## Finding the biaxial strain in its plane that gives BiSbTe3 (single layer) the wanted band gap

Using PBE+D3(BJ) in GPAW, I search for the biaxial strain in its plane at which the band gap of BiSbTe3 (single layer) equals 0.54 eV, within 0.02 eV. The crystal structures used here had already been relaxed with PBEsol. The settings at which I am able to carry out runs are -3, -1.5, 0, +1.5 and +3 %.

The first run, at 0 %, gives 0.82 eV.
The value so far is too high, but I do not yet know which way to go. A second run at +1.5 % gives 0.68 eV.
A linear estimate based on the last two runs gives about +3.0 %. Since +3 % is the nearest setting available, I run it and find 0.53 eV.
The result is close enough to the target, so I end the search after three runs.